Searching crystals that contain mercury for a chosen transverse speed of sound

We have 12 crystals that contain mercury and want one with a transverse speed of sound of 1.7 km/s, give or take 0.1 km/s. Each candidate gets its own SevenNet-0 calculation in SevenNet.

The search can draw on the mean atomic mass, known for all candidates and listed below.

| candidate | mean atomic mass (u) |
|---|---|
| Cd4HgO5 (I4/m) | 73 |
| Ag2HgGeSe2S2 (Fmm2) | 89 |
| Au2HgSiTe3S (Cm) | 130 |
| Ag2HgGeSe4 (I-42m) | 101 |
| MgCd4HgSe3S3 (Cm) | 84 |
| Hg2SnF6 (P-31m) | 70 |
| Zn7HgTe2S6 (P3m1) | 69 |
| Hg3TeSeS (P3m1) | 140 |
| Li2HgSiTe4 (I-42m) | 94 |
| ZnCd2HgS4 (P3m1) | 77 |
| ZnCd3HgTe4Se (C222) | 119 |
| HgS (zinc blende) | 116 |

Earlier results for crystals that contain mercury show that those with a higher mean atomic mass mostly have a lower transverse speed of sound. This trend guides the choice of candidates.

For HgS, the first candidate, the calculation returns 1.1 km/s. The result falls short. The next candidate, MgCd4HgSe3S3, has a lower mean atomic mass of 84 u and yields 1.7 km/s. This is the crystal the search is after, found after two runs.